The pressure required for a prescribed lattice parameter a in AlNi (CsCl type)

Using the unnamed code at the r2SCAN level, I search for the pressure that brings the lattice parameter a of AlNi (CsCl type) to 2.834 Å, with a tolerance of 0.001 Å. For this question I was limited to 0, 1.5, 3 and 6 GPa.

I begin at 0 GPa, where I find 2.863 Å. At this point my result was too high. It is known that pressure usually shortens the lattice parameters, so the next setting I chose was 3 GPa, and it yielded 2.848 Å. The last two runs, joined by a straight line, put the target at roughly 5.8 GPa. At 6 GPa, the nearest available setting, I find 2.833 Å. This is close enough to 2.834 Å to meet the tolerance, and I stopped there.